# Pt (fcc): tuning the bulk modulus through the share of Pt replaced by Ni

Calculations with MEAM in LAMMPS 22 Jul 2025 are used to find a share of Pt replaced by Ni for Pt (fcc). At that setting, the bulk modulus should equal 291.8 GPa within 5.0 GPa. Runs are possible at 0, 25, 50, 75 and 100 %, and at no other setting.

We begin at 100 %. The result is 188.0 GPa.

The value from the first run is too low. That run used the outermost setting, so nothing lies further in that direction. We therefore turn to 75 %, and obtain 206.8 GPa.

The last step went the right way, but not far enough. The next run is at 50 %, further on. It gives 231.6 GPa.

Progress was made, but not enough. Moving further, to 25 %, we obtain 263.0 GPa.

Drawing a straight line through the last two points, we expect the target near 2 %. The run at 0 %, the nearest setting, gives 289.2 GPa.

This is within the tolerance. No further run is needed.

The table gives every run from the steps above. Rows follow the order of calculation.

```
share replaced (%)  bulk modulus (GPa)
100                              188.0
75                               206.8
50                               231.6
25                               263.0
0                                289.2
```